Using PBE in Elk, we seek the biaxial strain in the (001) plane for which the minimum direct gap of SiC (zinc blende) comes to 4.428 eV, allowing a tolerance of 0.005 eV. Only the settings 0, +1, +2 and +3 % were available for the calculations, and any answer must be drawn from them.

Starting at 0 %, the calculation returns 4.528 eV. With the first run at a limit of the range and its value too high, the search could move in one direction only. It turned next to +1 %, and the result was 4.492 eV. From the last two runs, a linear estimate puts the target at roughly +2.8 %. At +3 %, the closest setting available, the result is 4.426 eV. This lies within the tolerance, so the search ends here.